## Finding the biaxial strain in the (11-20) plane that gives AlW2N (P6_3/mmc) a chosen volume per atom

Our task is to find the biaxial strain in the (11-20) plane for which the volume per atom of AlW2N (P6_3/mmc) comes to 12.748 Å³, allowing a deviation of 0.020 Å³. The calculations are done with PBE in the unnamed code. Keep in mind that the search is limited to the settings -3, -2, -1 and 0 %, because runs can only be carried out at these.

We begin at -1 % and obtain 12.851 Å³.

The result so far is too high. Since stretching a crystal usually gives it more volume, the next setting should lie on the side that corrects this, so we ran -2 %, which gave 12.744 Å³. This meets the target within the tolerance, and the search stops here. All together, two runs were made.